A target Debye temperature among crystals that contain selenium

Which of 11 crystals that contain selenium has a Debye temperature of 263 K, within 5 K? We calculated the Debye temperature one candidate at a time with PET-OMAD-S in UPET.

The mean atomic mass, already known for every candidate, is listed below.

```
candidate    structure  mean atomic mass (u)
BeCd2SeS2         Imm2                    63
ZrSe2           P2_1/c                    83
WSe3            P6/mmm                   105
Sc2CdSe4           I-4                    74
Zn3Hg3Se5S        P3m1                   102
MgHg3Se2S2        P3m1                   106
Tl2Bi2Te3Se         Cm                   161
MgZn3Hg2Se6         Cm                    91
Sc4SeN3          Pm-3m                    38
RbScSe2           R-3m                    72
Cd2SeS              Cm                    84
```

Earlier results for crystals that contain selenium show that those with a higher mean atomic mass mostly have a lower Debye temperature, which guides the choice among these candidates.

For WSe3, the first candidate, the Debye temperature is 234 K. Too low, so a lower mean atomic mass was needed next. Zn3Hg3Se5S, with a mean atomic mass of 102 u, yields 190 K. The result for Zn3Hg3Se5S moved away from the target, against the rule of thumb, so the mean atomic mass is clearly not all that counts. We continued the search nonetheless. Since the result is too low, we chose Cd2SeS, whose mean atomic mass is lower at 84 u, and obtained 193 K. The value is below the target, and the next candidate therefore has a lower mean atomic mass. For Sc2CdSe4, with 74 u, the result is 147 K. Against the rule of thumb, Sc2CdSe4 took the value further from the target, which shows that the mean atomic mass alone does not decide the outcome. The search went on. Since the result is too low, we chose BeCd2SeS2, whose mean atomic mass is lower at 63 u, and obtained 267 K. The target, 263 K, is thus matched within the tolerance, and the search ends with this crystal after five runs.